Goal: find the biaxial strain in the (111) plane at which the strain normal to the plane of K2NaAlF6 (Fm-3m) reaches -1.253 %, within 0.100 %. We run PBE calculations in CP2K 2026.2. The setup allows runs at -2, -1, +1 and +2 % and at no other settings.

We start at +1 % and get -0.619 %. We know that a crystal that is stretched in a plane usually gets thinner across it. With the value too high, the next setting is +2 %, and it returns -1.231 %. The result falls within the tolerance, and the search ends.